# The elastic constant C12 of YScAlN3 (P3m1) as a function of biaxial strain in the (0001) plane: locating the target

The question for YScAlN3 (P3m1) is at which biaxial strain in the (0001) plane its elastic constant C12 reaches 142.66 GPa, within 2.00 GPa. We are answering it with PBEsol calculations in Quantum ESPRESSO. For now, the set of settings we can run is limited to -3, -2, -1 and 0 %.

At 0 %, the starting point, the result is 131.43 GPa. A value that is too low from the very end of the range narrows things down to one side. Our next run therefore used -2 %, and it returned 152.48 GPa.

Drawing a straight line through the last two results puts the target near -1.1 %. We ran the closest available setting, -1 %, and got 141.79 GPa. This is close enough to the target of 142.66 GPa, and we stop after three runs.